## Finding the share of Ta replaced by Sb that gives Ta2O5 (Pmmn) the lattice parameter b I want

The aim is to locate the share of Ta replaced by Sb for which the lattice parameter b of Ta2O5 (Pmmn) comes to 13.0099 Å within 0.0010 Å, using PBEsol in the unnamed plane-wave code. Runs are only possible at 0, 6.25, 12.5 and 25 %, so the answer has to come from one of those settings.

A first calculation at 6.25 % comes out at 13.0051 Å. The result lies below the target, and a second run at 25 % is needed to see which way the value moves. It comes out at 13.0208 Å. From a straight line through the last two runs, the target should be met at around 12.0 %. The closest setting is 12.5 %, and it gives 13.0102 Å. That meets the target within the tolerance, so we can stop here.